The volume per atom of 13 crystals that contain hafnium is calculated one by one with PBE in VASP until one comes within 0.600 Å³ of 24.923 Å³. The mean atomic mass of each candidate is already known and is listed below.

| candidate | structure | mean atomic mass (u) |
|---|---|---|
| Hf2NbCN2 | Imm2 | 81.65 |
| Hf2SiSnO8 | Cmmm | 52.65 |
| Hf4NbC5 | R-3m | 86.69 |
| HfGeO4 | P4/mmm | 52.52 |
| Hf4Fe5Ni3 | P6_3/mmc | 97.44 |
| MgHfSi2O7 | C2 | 33.72 |
| HfW3O8 | Immm | 71.50 |
| Hf2CoNi3Si4 | P-4m2 | 70.43 |
| HfSnS4 | I2_12_12_1 | 70.91 |
| HfTiB4 | Immm | 44.93 |
| HfV3Mn12 | Pmm2 | 61.91 |
| Hf2TiVN4 | Cmmm | 63.98 |
| HfPbSb2S2 | P4mm | 115.56 |

In earlier results for crystals that contain hafnium, a larger volume per atom is mostly found together with a higher mean atomic mass. This helps in picking the next candidate.

1. Hf2SiSnO8 is calculated first. Its volume per atom is 11.444 Å³.
2. This is too low, so a crystal with a higher mean atomic mass is next: HfPbSb2S2, whose mean atomic mass is 115.56 u. It gives 24.869 Å³.

This matches the target of 24.923 Å³, so the search stops with this crystal.